### Tuning the band gap of ZnS (zinc blende) by volume per atom

The volume per atom is sought at which ZnS (zinc blende) has a band gap of 2.08 eV, with a tolerance of 0.02 eV. Calculations with BLYP in the unnamed plane-wave code decide the question. Calculations are available only at the following settings: 19.332, 19.727, 20.516 and 20.911 Å³.

The search begins at 20.911 Å³, where the value obtained is 1.83 eV. With 19.727 Å³, the next run gives 2.09 eV. This setting was chosen because the first run, made at the outermost available setting, gave a value below the target, which leaves settings on one side only. The tolerance is met, and no further runs are needed. The search took two runs.